Matching the in-plane stress of SiGeN2O (P2_1) to a target value through the biaxial strain in the (100) plane

The aim is an in-plane stress of -2.2 GPa for SiGeN2O (P2_1), within 0.4 GPa. The biaxial strain in the (100) plane required is searched for with PBE in GPAW. Calculations are available for -2, -1, +1 and +2 % only.

The search is started at +1 %, which gives 2.2 GPa. The result is too high, and more stretching needs more tensile stress. The next setting is therefore -2 %, for which -4.3 GPa is obtained. A linear estimate from the last two runs places the target at about -1.0 %, so the nearest available setting, -1 %, is used. It gives -2.1 GPa. This is within the tolerance, and the search is ended.